Out of 15 crystals that contain phosphorus, the aim was to find one with an effective electron mass of 0.322 mₑ, allowing 0.020 mₑ. Candidates were calculated one after another with r2SCAN in VASP.

Before the search, we gathered the minimum direct gap of each candidate from earlier calculations:

<table>
<tr><th>candidate</th><th>structure</th><th>minimum direct gap (eV)</th></tr>
<tr><td>GaIn3P4</td><td>Amm2</td><td>0.97</td></tr>
<tr><td>B3P2N</td><td>Imm2</td><td>1.39</td></tr>
<tr><td>GaBPN</td><td>P3m1</td><td>0.75</td></tr>
<tr><td>B5Sb2AsP2</td><td>R3m</td><td>1.50</td></tr>
<tr><td>InSnPS6</td><td>R3</td><td>1.15</td></tr>
<tr><td>In3As2P</td><td>Imm2</td><td>0.37</td></tr>
<tr><td>In4AsP3</td><td>Cm</td><td>0.82</td></tr>
<tr><td>In4AsP3</td><td>I-42m</td><td>0.79</td></tr>
<tr><td>Y4P2Te3</td><td>P-43m</td><td>0.35</td></tr>
<tr><td>GaIn5P6</td><td>P3m1</td><td>0.83</td></tr>
<tr><td>Ba3AlPO7</td><td>P6_3mc</td><td>3.81</td></tr>
<tr><td>Al2GaPN2</td><td>Cm</td><td>0.49</td></tr>
<tr><td>Al4SbAsP2</td><td>P-42m</td><td>0.89</td></tr>
<tr><td>AlPO4</td><td>P3_121</td><td>6.63</td></tr>
<tr><td>AlPO4</td><td>Pnma</td><td>6.62</td></tr>
</table>

For crystals that contain phosphorus, earlier results indicated that a larger minimum direct gap mostly went with a larger effective electron mass. We used this to choose among the candidates.

A first run was made for InSnPS6, giving 0.198 mₑ. The value lay below the target, so the search moved to a larger minimum direct gap. For Ba3AlPO7, with 3.81 eV, the calculation gave 0.568 mₑ. From the last two results, a linear estimate gave a minimum direct gap of about 2.04 eV. Of those not yet calculated, B5Sb2AsP2 was nearest at 1.50 eV. It gave 0.304 mₑ. This crystal met the target within the tolerance, and the search ended after three runs.